Here, LAK calculations in VASP 6.6.1 locate the thickness of a hydrogen-capped film with (110) faces that gives SiSn (zinc blende) a band gap of 1.61 eV to within 0.02 eV. Before these calculations, a relaxation with PBEsol fixed the crystal structures. Only the settings 6.4, 8.5, 10.6 and 12.7 Å are available for this search.

The first run, at 8.5 Å, gives 1.75 eV. Too high so far. Since one run cannot show the direction, the search tries 6.4 Å next, which gives 1.98 eV. The last step went the wrong way, so the next run lies on the other side, at 10.6 Å. It gives 1.62 eV. This lies within the tolerance, so the search stops here.

All runs appear below in the sequence in which they were carried out.

```
thickness (Å)	band gap (eV)
8.5	1.75
6.4	1.98
10.6	1.62
```